Search over share of Si replaced by Ge for a target bulk modulus of Si (diamond)

The bulk modulus of Si (diamond) was to be brought to 81.77 GPa, within 1.00 GPa, by choice of the share of Si replaced by Ge. The runs used r2SCAN in VASP. Runs were possible only at the following settings: 0, 25, 62.5, 75 and 100 %.

The search began at 0 %, which gave 97.52 GPa. After the first run at an extreme setting gave a value that was too high, the search was limited to settings on one side. The result for 62.5 % was 81.81 GPa. This was within the tolerance, and the search ended after two runs.